Search over strain along [111] under uniaxial stress for a target mean nearest-neighbour distance in Ge3Sn4C (P-43m)

The search described below seeks the strain along [111] under uniaxial stress at which Ge3Sn4C (P-43m) has a mean nearest-neighbour distance of 2.417 Å, within 0.001 Å, with every run done with PBEsol in GPAW. Runs are available at -1.2, 0, +1.2 and +2.4 % and at no other settings, which means the setting in question can only be one of these.

At 0 %, the first value obtained is 2.411 Å.

It is known that stretching a crystal usually moves its atoms apart. With the current value too low, this pointed the search toward +1.2 %, and the run there gave 2.414 Å.

A straight line through the last two runs reaches the target at about +2.4 %, so the nearest available setting, +2.4 %, is taken next and gives 2.417 Å.

After three runs, the setting +2.4 % gives 2.417 Å and thus meets the target of 2.417 Å.